Out of 9 crystals that contain chromium we seek one whose density is 5.4 g/cm³ to within 0.1 g/cm³, computing the density for one candidate at a time with PBEsol in VASP. The following table lists the candidates with their mean atomic mass, which is known beforehand.

| candidate | structure | mean atomic mass (u) |
|---|---|---|
| CrWSi4 | C2/m | 58 |
| CrIn6O12 | R-3 | 49 |
| Na4Cr2NiPdF14 | C2/m | 29 |
| HfTiCrN3 | P3m1 | 53 |
| LaCrGe3 | P6_3/mmc | 82 |
| LaCrO3 | Pnma | 48 |
| CrMo2N3 | R32 | 48 |
| CrWO6 | P4/mmm | 41 |
| Sr2CrPbO6 | Fm-3m | 53 |

In earlier results for crystals that contain chromium, those with a higher mean atomic mass mostly also had a higher density. This trend is used to decide which candidate to try next.

Candidate 1 is CrIn6O12, giving 6.8 g/cm³. Because the last result exceeds the target, CrWO6 is taken next for its lower mean atomic mass of 41 u. Its result is 5.4 g/cm³. That is within the tolerance, so this is the crystal the search was meant to find.